Searching films with (100) faces that contain antimony for a given minimum direct gap

Which of 16 films with (100) faces that contain antimony has a minimum direct gap of 0.95 eV, within 0.09 eV? I calculate the minimum direct gap with PBEsol in the unnamed plane-wave code, one candidate at a time.

Earlier calculations give the mean nearest-neighbour distance of each candidate, listed in the table below.

\begin{tabular}{lrrr}
\hline
candidate & crystal structure & film & mean nearest-neighbour distance (Å) \\
\hline
BaSrCa2Sb2O(100) & I4mm & 9.6 Å & 2.717 \\
VSbO4(100) & I-4m2 & 3.9 Å & 1.799 \\
Al2Ga3Sb4As(100) & Imm2 & 4.3 Å & 2.554 \\
CoSbS(100) & Pmn2\_1 & 3.6 Å & 2.236 \\
AlGaInSb3(100) & Imm2 & 4.4 Å & 2.648 \\
Ga5Sb3AsN(100) & – & 8 Å, N at the surface & 2.309 \\
Sr2MgSb2(100) & Cmc2\_1 & 7.1 Å & 2.975 \\
Sr2GaSbO6(100) & I4/m & 8.3 Å & 2.019 \\
ThSbTe(100) & P4/nmm & 8.8 Å & 3.114 \\
MgSb2O6(100) & P4\_2/mnm & 9.4 Å & 1.966 \\
CuSbS2(100) & Pnma & 9.0 Å & 2.329 \\
PbSbS2Br(100) & C2/m & 20.5 Å & 2.670 \\
Al4GaSb5(100) & Imm2 & 8.7 Å & 2.649 \\
GaInSb2(100) & Pmn2\_1 & 8.9 Å & 2.686 \\
LaSbO4(100) & Pbcn & 8.1 Å & 2.022 \\
PaSbAs(100) & – & 9 Å, As at the surface & 2.874 \\
\hline
\end{tabular}

Earlier results for films with (100) faces that contain antimony show that those with a larger mean nearest-neighbour distance mostly have a smaller minimum direct gap. I use this to guide my choice.

For VSbO4(100), the first crystal I calculate, the result is 2.49 eV. Too high, so the next candidate should have a larger mean nearest-neighbour distance. I pick AlGaInSb3(100), with 2.648 Å, which gives 0.91 eV. This candidate is the one I wanted, found after two runs.